This section searches 17 crystals that contain lithium for one with a bulk modulus of 46 GPa to within 3 GPa, calculating the bulk modulus of each candidate in turn with SevenNet-0 in SevenNet.

The candidates and their mean nearest-neighbour distance, taken from earlier calculations:

```
candidate	mean nearest-neighbour distance (Å)
Li6Ga5Cd (P3m1)	2.678
LiBiO3 (R-3c)	1.974
NaLiHg (P-6m2)	3.047
Li2CdSnS4 (I-42m)	2.453
Li3Al2Bi2 (C2/m)	2.787
Li2Ga2TeS3 (C2)	2.385
CsLiTa2O6 (Pmm2)	1.993
LiZn5O3F5 (R3m)	2.013
LiHg5O3F5 (R3m)	2.160
Li7HfO6 (R3)	1.958
LiFeSnO4 (I-4m2)	2.059
LiCuSi (P-62m)	2.456
Li3Co2AgO6 (C2/m)	1.942
Li3As (Fm-3m)	2.650
Na5LiF6 (P-3m1)	2.288
Li2VNiS4 (C2/m)	2.415
SrLi2MgP2O8 (P-3)	1.738
```

Earlier results for crystals that contain lithium show that those with a larger mean nearest-neighbour distance mostly have a lower bulk modulus. This guides the choice of candidates.

Run 1: LiFeSnO4, bulk modulus 110 GPa. The result is too high. Li3Al2Bi2, with a larger mean nearest-neighbour distance of 2.787 Å, follows and gives 16 GPa. A straight line through the last two results puts the target at a mean nearest-neighbour distance of about 2.555 Å. Of the remaining candidates, Li3As comes nearest (2.650 Å). It gives 46 GPa. This is within the tolerance of the target, so this crystal is the one sought.